Target: a minimum direct gap of 0.29 eV within 0.04 eV. Candidates: 9 crystals that contain selenium. Calculations: PBE, Quantum ESPRESSO, one at a time. The geometries used here come from a relaxation with LDA. Each candidate, with its mean atomic mass, which is already known:

```
candidate    structure  mean atomic mass (u)
SrTiSeO2          Pmm2                  49.3
MgZnSe2         P6_3mc                  61.9
Mg2CdHg2Se5      I-4m2                  95.7
GaCuSe2          I-42d                  72.8
Li7TaSe6            R3                  50.2
CuBiSeO         P4/nmm                  91.9
ZnCdTeSe          Pmm2                  96.1
Sn4Se3S5           R3m                  72.7
Sc2GeTe2Se2       Imm2                  82.2
```

Trend for crystals that contain selenium from earlier results: higher mean atomic mass, mostly smaller minimum direct gap. The candidates are chosen accordingly. First candidate: Sc2GeTe2Se2, with a minimum direct gap of 0.19 eV. Too low, so a crystal with a lower mean atomic mass is next: GaCuSe2, with mean atomic mass 72.8 u. It gives 0.30 eV. The target is 0.29 eV, and this crystal meets it. Total: two runs.